### The share of Te replaced by S at which Zn4Te3Se (R3m) reaches a given density

To find the share of Te replaced by S at which Zn4Te3Se (R3m) has a density of 4.5 g/cm³ (within 0.1 g/cm³), calculations were run with PBE using SIESTA 5.4.2. Within this data set, results can only be looked up at 0, 16.7, 50, 83.3 and 100 %.

The search starts at 0 %, where the result is 5.2 g/cm³. The first run used a setting at one end of the available range, and its value came out too high. Only settings on one side of it remain, so the next run uses 50 %. It gives 4.8 g/cm³.

A straight line through the last two runs reaches the target at about 87 %. The nearest available setting is 83.3 %, which gives 4.5 g/cm³. This is within the tolerance, and the search ends after three runs.